Target: a band gap of 3.426 eV for AlN (wurtzite), to within 0.100 eV. Variable: share of Al replaced by Ga. Calculations: PBEsol, VASP. Calculations are available only at 0, 33.3, 66.7, 83.3 and 100 %.

The search begins at 83.3 % with a result of 2.263 eV. The value falls short of the target. One run does not show which way to go, so the next is at 66.7 %, giving 2.663 eV. The straight line through the previous two results meets the target at roughly 35 %, so the next run is at 33.3 %, the closest setting available. It gives 3.366 eV. This meets the target within the tolerance. No further runs were made.